Among 8 films that contain tellurium, we look for one whose electron affinity equals 3.954 eV to within 0.040 eV. The electron affinity is calculated with PBEsol+D3 in SIESTA, one candidate after another. Before starting, we list the band gap of each candidate, which is known from earlier calculations.

```
candidate,crystal structure,film,band gap (eV)
Zn3Te2Se(11-20),P3m1,4.3 Å,2.674
ZnHg2Te3(010),Imm2,13.8 Å,0.901
HgCdTe2(100),Pmn2_1,9.2 Å,1.531
Hg5TeSe4(100),I-4m2,6.6 Å,0.877
ZnTe(10-10),–,"7 Å, Te at the surface",1.942
CdTe(110),zinc blende,13.8 Å,1.385
HgTe(10-10),wurtzite,4.0 Å,1.491
Zn2TeSe(10-10),–,"7 Å, Se at the surface",2.150
```

Within films that contain tellurium, earlier results show that a smaller electron affinity is mostly found together with a larger band gap, and we let this guide the choice.

Beginning with HgTe(10-10), we find an electron affinity of 3.500 eV. Since the value is too low, the search turns to a smaller band gap, choosing ZnHg2Te3(010) (0.901 eV). It gives 4.177 eV. This is too high, so a crystal with a larger band gap is chosen next: CdTe(110), with a band gap of 1.385 eV. It gives 3.931 eV. That falls within the tolerance, so the search ends here with this crystal after three runs.